Al2Co4Si3Ge (Cm): the pressure for a given volume per atom

Wanted is the pressure at which the volume per atom of Al2Co4Si3Ge (Cm) comes to 12.001 Å³, give or take 0.040 Å³. The answer comes from calculations with PBEsol in VASP. Results can be obtained at 0, 5, 10 and 15 GPa only.

The first run, at 10 GPa, gives 11.725 Å³. So far the value is too low. It is known that pressure lowers the volume per atom. This points to 5 GPa as the next setting. The result is 11.999 Å³. The result is close enough to the target. No further runs are needed.